The task is to identify which of 11 crystals of space group Pmm2 has a maximum zone-centre phonon frequency without LO shift within 20.00 cm⁻¹ of 210.10 cm⁻¹, calculating the maximum zone-centre phonon frequency without LO shift with PBE in GPAW for one candidate at a time.

The following table gives the known mean atomic mass of every candidate.

```json
[
  {"candidate": "Al4SbAs3", "mean atomic mass (u)": 56.8},
  {"candidate": "AlGaIn2As4", "mean atomic mass (u)": 78.3},
  {"candidate": "AlInSbP", "mean atomic mass (u)": 73.6},
  {"candidate": "CdSnSeS", "mean atomic mass (u)": 85.5},
  {"candidate": "AlBSbAs", "mean atomic mass (u)": 58.6},
  {"candidate": "CaCdSeS", "mean atomic mass (u)": 65.9},
  {"candidate": "CdHgTeS", "mean atomic mass (u)": 118.2},
  {"candidate": "GaBSbAs", "mean atomic mass (u)": 69.3},
  {"candidate": "Ca2TiSnO6", "mean atomic mass (u)": 34.3},
  {"candidate": "InBSbAs", "mean atomic mass (u)": 80.6},
  {"candidate": "Ga3InSb4", "mean atomic mass (u)": 101.4}
]
```

For crystals of space group Pmm2, earlier results indicate that the maximum zone-centre phonon frequency without LO shift is mostly lower where the mean atomic mass is higher. The choice of candidates follows this trend.

Candidate 1, AlGaIn2As4, yields 330.21 cm⁻¹. To bring the value down, CdSnSeS is chosen for its higher mean atomic mass of 85.5 u. It yields 212.68 cm⁻¹. The search therefore ends: this is the crystal sought.